# Search for a target substitution energy among hydrogen-doped crystals

We sought the crystal among 11 hydrogen-doped crystals whose substitution energy is 8.0 eV, within 0.1 eV. The substitution energy was calculated for one candidate at a time with PBE in VASP.

The table below lists the change in volume per atom of each candidate, taken from earlier calculations.

```
candidate,crystal structure,defect,change in volume (%)
Ca3SnO,Pm-3m,"H-doped, cell of 35 atoms",1.06
YAuO2,P6_3/mmc,"H-doped, −1.5% biaxial strain in the (0001) plane, cell of 32 atoms",-1.31
SiC,Pmm2,"H-doped, +2.4% biaxial strain in the (010) plane, cell of 32 atoms",-0.44
CrF3,R-3c,"H-doped, cell of 32 atoms",-0.70
YNbO4,P2/c,"H-doped, cell of 24 atoms",0.03
Hf4CN3,Pm-3m,"H-doped, cell of 32 atoms",0.05
Al2O3,R-3c,"H-doped, cell of 40 atoms",1.01
HfN,rock salt,"H-doped, cell of 32 atoms",-0.08
ZnCr2O4,I4_1/amd,"H-doped, cell of 28 atoms",-0.70
CoNiO2,R-3m,"H-doped, cell of 28 atoms",-1.82
LiTiO2,P4/mmm,"H-doped, cell of 32 atoms",0.52
```

For hydrogen-doped crystals, earlier results indicate that the substitution energy is mostly higher where the change in volume per atom is larger. The choice of candidates follows this trend.

1. H-doped SiC was calculated first and gave a substitution energy of 2.0 eV.
2. Since the value was below the target, we chose a crystal with a larger change in volume per atom. The choice was H-doped Al2O3, at 1.01 %, which gave 8.0 eV.

It is therefore the crystal that was looked for. The search required two runs.